# Matching a set volume per atom across crystals that contain gallium

The question is which of 11 crystals that contain gallium has a volume per atom of 28.481 Å³, within 0.500 Å³. The volume per atom is calculated for one candidate at a time with N12 in VASP. The mean atomic mass of each candidate is already known. The table lists it.

| candidate | structure | mean atomic mass (u) |
|---|---|---|
| Sc3Al3Ga2Ni | P-62m | 46 |
| AlGaInAs3 | P3m1 | 73 |
| GaAs | zinc blende | 72 |
| GaAs | wurtzite | 72 |
| Ga4SbAs3 | Cm | 78 |
| GaAgSe2 | I-42d | 84 |
| GaSb | zinc blende | 96 |
| Ga3Os | P4_2/mnm | 100 |
| Ga6AsN5 | P31m | 47 |
| Ga4CdSb4Se | R3m | 96 |
| Ga3Ru | P4_2/mnm | 78 |

This search draws on earlier results for crystals that contain gallium. In those, the volume per atom was mostly larger when the mean atomic mass was higher. The next candidate is chosen accordingly.

1. First, GaAgSe2 is calculated. It gives 24.608 Å³.
2. This is below the target. The next candidate should have a higher mean atomic mass. The choice is GaSb (96 u), which gives 28.609 Å³.

The candidate GaSb meets the target with 28.609 Å³. The search took two runs.